# Which pressure brings the volume per atom of Ba2ZrTiO6 (P4/mmm) to a set value?

The task is to find the pressure at which Ba2ZrTiO6 (P4/mmm) has a volume per atom of 13.07 Å³, within 0.04 Å³. Calculations with rigid-ion Morse in LAMMPS 22 Jul 2025 provide the answer. You can run the calculation only at 0, 3, 6 and 12 GPa.

Run one uses 0 GPa and returns 13.85 Å³.

The current value is too high. From physics we know that pressure lowers the volume per atom, so 6 GPa is the sensible next choice. It yields 13.41 Å³.

Drawing a straight line through the last two results puts the target near 10.6 GPa. The run at 12 GPa, the nearest setting, gives 13.04 Å³.

That meets the target within the tolerance. The search ends here, after three runs.

Here are all the runs so far, listed in the order in which they were done.

```
pressure (GPa),volume per atom (Å³)
0,13.85
6,13.41
12,13.04
```